Selecting a crystal by estimated Vickers hardness from a set of crystals that contain aluminium

Consider 10 crystals that contain aluminium. Using PET-MAD-S 1.6 in UPET, we calculate the estimated Vickers hardness candidate by candidate until one reaches 3.68 GPa within 0.10 GPa. The table below lists, for each candidate, the formation energy obtained in earlier calculations.

| candidate | formation energy (eV/atom) |
|---|---|
| Al2AsP (P-4m2) | −0.669 |
| Al5In2Sb3AsP3 (Cm) | −0.403 |
| Al2SbAs (Pmn2_1) | −0.413 |
| AlGa2InSb4 (Ima2) | −0.228 |
| Al3In3Sb5As (P3m1) | −0.249 |
| AlGaIn4Sb2As4 (P3m1) | −0.347 |
| Al6BAs6P (Imm2) | −0.464 |
| AlGa4P5 (I-4m2) | −0.565 |
| AlGa4As5 (R3m) | −0.479 |
| AlGaPN (Pc) | −0.563 |

For crystals that contain aluminium, earlier results indicate that formation energy and estimated Vickers hardness mostly run against each other. A higher formation energy tends to mean a smaller value of estimated Vickers hardness, and we let this steer the search. We start with AlGa4P5, for which the calculation gives 7.36 GPa. We are above the target and therefore move to a higher formation energy. For AlGaIn4Sb2As4, at −0.347 eV/atom, we find 3.87 GPa. This is too high, so we turn to a crystal with a higher formation energy: Al3In3Sb5As, whose formation energy is −0.249 eV/atom. It gives 3.65 GPa. This crystal is therefore the one we were looking for.